# Search over pressure for a chosen lattice parameter c of Pb3SeO6 (Cmcm)

At which pressure does the lattice parameter c of Pb3SeO6 (Cmcm) come to 5.73 Å, within 0.01 Å? This was answered with r2SCAN+rVV10 calculations in the unnamed code. Runs were possible only at 0, 1.5, 3 and 6 GPa.

The search started at 0 GPa, which gave 5.88 Å. It is known that pressure usually shortens the lattice parameters. Because the current value was too high, 3 GPa was chosen next. It gave 5.80 Å. A linear estimate from the last two runs put the target near 5.6 GPa. The run at 6 GPa, the closest setting available, gave 5.73 Å. That met the target of 5.73 Å within the tolerance, which closed the search.